The task: find the strain along [11-20] under uniaxial stress at which the mean nearest-neighbour distance of Si2GeSn (P3m1) comes to 2.4256 Å, within 0.0004 Å. The runs use PBEsol in VASP 6.6.1. Each run must use one of the listed settings. These are -1.6, -0.8, 0, +0.8 and +1.6 %.

First try: 0 %. This gives 2.4290 Å.
Here the result is too high. It is known that stretching a crystal usually moves its atoms apart. Following this, we try -0.8 %. It yields 2.4254 Å.
That is close enough to 2.4256 Å. The search stops after two runs.
Between the runs, an interpolation puts exactly 2.4256 Å at about -0.756 %.